Selection from crystals of three elements by volume per atom

This search looked among 11 crystals of three elements for one with a volume per atom of 19.359 Å³, within 0.700 Å³, calculating one candidate after another with LDA in SIESTA. Each candidate's mean atomic mass, known beforehand, is given in the table below.

```
candidate  structure  mean atomic mass (u)
AlBSb2          P3m1                  70.3
Al4CuIr         Pmmn                  60.6
CdZnS2          P3m1                  60.5
CdGeSe          P3m1                  88.0
In2SbP           R3m                  95.6
VWO5            I4mm                  45.0
Hg2TeS         P-4m2                 140.2
Mg2CdO3         C2/m                  34.8
Mg3HgO4           Cm                  42.2
Li2InSn      Heusler                  61.9
TaNbC2          Pmm2                  74.5
```

Among crystals of three elements, earlier results had shown that the volume per atom was mostly larger where the mean atomic mass was higher. The candidates were picked with this in mind.

AlBSb2 came first and gave a volume per atom of 23.059 Å³.

Being too high, the result pointed to a lower mean atomic mass. VWO5 (45.0 u) was calculated next and gave 16.160 Å³.

Drawing a straight line through the last two results gave a mean atomic mass of about 56.7 u. CdZnS2, at 60.5 u, was closest among those left and gave 21.441 Å³.

No untried candidate was found with a mean atomic mass between 45.0 u and 60.5 u, the range in which the results and the search rule placed the wanted crystal. The nearest value recorded was 21.441 Å³, for CdZnS2. The search was closed at that point.